**The volume per atom of BaSrTe2 (R-3m) as a function of strain along [11-20] under uniaxial stress**

We seek the strain along [11-20] under uniaxial stress that brings the volume per atom of BaSrTe2 (R-3m) to 38.957 Å³. The tolerance is 0.040 Å³. Calculations use SG4 in VASP. Calculations are available only at -1.5, 0, +1.5 and +3 %.

A first run at +1.5 % yields 39.050 Å³.

Because stretching a crystal usually gives it more volume, a result that is too high points to 0 %. That setting gives 38.832 Å³. Results for 0 % and +1.5 % enclose the target of 38.957 Å³. These settings are neighbours, and both miss the tolerance. The best result is 39.050 Å³, for +1.5 %. Interpolating linearly gives an estimate of about +0.9 %.